The task is to find a crystal with an elastic constant C44 of 141.7 GPa, within 4.0 GPa, among 10 crystals of space group I-4. Calculations run one by one with PET-OMat-S in UPET 0.3.1.

The following table gives the volume per atom of each candidate. All values come from earlier calculations.

| candidate | volume per atom (Å³) |
|---|---|
| Cd2GePbAs4 | 28.76 |
| LiSnBO4 | 11.52 |
| LiIn2AgS4 | 24.27 |
| Hg2GeSnAs4 | 28.20 |
| Li2InBS4 | 19.10 |
| Ga2HgSe4 | 27.22 |
| CdCuGe2P4 | 21.02 |
| Si5PbN8 | 10.93 |
| Zn2SiSnP4 | 21.20 |
| Ge5SnN8 | 12.29 |

Known trend for crystals of space group I-4: as volume per atom rises, elastic constant C44 mostly falls. The choice of candidates follows this.

Starting candidate: LiSnBO4, with 47.5 GPa. Too low. So the next pick has a smaller volume per atom. Si5PbN8, with 10.93 Å³, gives 139.7 GPa. The target was 141.7 GPa. This crystal meets it. No further candidates are needed.